The question considered here is which strain along [110] under uniaxial stress brings the electron mean free path at 300 K of Al (fcc) to 22.8 nm, to within 0.1 nm. It is answered by calculations in the unnamed plane-wave code with PBEsol. Runs were possible at -1, -0.5, 0, +0.5 and +1 % only, and the discussion below is confined to these settings.

The first calculation, at 0 %, gives 23.1 nm. As the value exceeds the target and the direction of change is not yet known, a second run is carried out at +0.5 %. It gives 22.8 nm. This is sufficiently close to the target value of 22.8 nm, and the search ends here.